Using PET-OMat-S in UPET, we calculated the mean nearest-neighbour distance of one candidate at a time, looking among 11 crystals that contain beryllium for a value of 2.5875 Å within 0.0200 Å. For every candidate, the mean atomic mass had been known beforehand. The table below gave it.

\begin{tabular}{lrr}
\hline
candidate & structure & mean atomic mass (u) \\
\hline
Be3PbSe2S2 & R3m & 57.04 \\
Be2CdHgSe4 & P3m1 & 80.86 \\
Be2Ge2As3P & Pm & 52.38 \\
Be2CdHgTe4 & P3m1 & 105.18 \\
Mg3ZnBe2Cd2S8 & P2 & 39.85 \\
Mg2BeCd2HgTe6 & Pm & 104.05 \\
BeSiN2 & P-6m2 & 16.28 \\
BeGeAs2 & I-42d & 57.87 \\
Be3GeC2 & P6\_3/mmc & 20.61 \\
Be2CdHgS4 & P3m1 & 57.41 \\
BeCu2SnSe4 & I-4 & 71.34 \\
\hline
\end{tabular}

Earlier data on crystals that contain beryllium showed a higher mean atomic mass mostly paired with a larger mean nearest-neighbour distance. The next candidate was chosen with this in mind.

For the first candidate, Be3GeC2, the calculation gave 1.9788 Å. The last value fell short of the target, so BeCu2SnSe4, with its higher mean atomic mass of 71.34 u, was calculated next, giving 2.3499 Å. From the last two results, a linear estimate gave a mean atomic mass of about 103.82 u. Of those not yet calculated, Mg2BeCd2HgTe6 was nearest at 104.05 u. It gave 2.7081 Å. Being too high, the result led to the choice of Be2CdHgSe4, a crystal with a lower mean atomic mass of 80.86 u, which yielded 2.3559 Å. After four runs, the search was stopped. The results gathered and the guiding rule placed the mean atomic mass of the wanted crystal between 80.86 u and 104.05 u, but no remaining candidate had a value there. Of the crystals computed, Mg2BeCd2HgTe6 came closest, with 2.7081 Å.